The share of As replaced by P at which LiZnAs (half-Heusler) attains a volume per atom of 16.02 Å³, within 0.09 Å³, is sought through calculations with PET-OMAD-S in UPET 0.3.1. Values exist only at 0, 25, 50, 75 and 100 %, with no intermediate settings.

At 100 % the result is 15.20 Å³. With the first run at the end of the range already too low, the remaining candidates lie on one side. Of these, 75 % comes next and gives 15.62 Å³. A straight line through the last two runs reaches the target at about 51 %, and the nearest available setting, 50 %, gives 16.05 Å³. As this lies within the tolerance, no further runs are needed. The search took three runs.